Tuning the volume per atom of ZnAg2SnS4 (I-42m) by pressure

For ZnAg2SnS4 (I-42m), the pressure giving a volume per atom of 21.10 Å³, within 0.09 Å³, is located through r2SCAN calculations in VASP. The answer must come from runs at 0, 1.5, 3, 4.5 and 6 GPa, since these are the only settings that can be computed.

The search begins at 0 GPa, with a result of 22.88 Å³.
The current value is too high, and pressure lowers the volume per atom. The search therefore moves to 1.5 GPa. The result there is 22.36 Å³.
A straight line through the last two runs reaches the target near 5.1 GPa. The nearest available setting, 4.5 GPa, gives 21.50 Å³.
A straight-line estimate gives about 5.9 GPa. The nearest setting, 6 GPa, yields 21.12 Å³.
The target is met within the tolerance, which ends the search.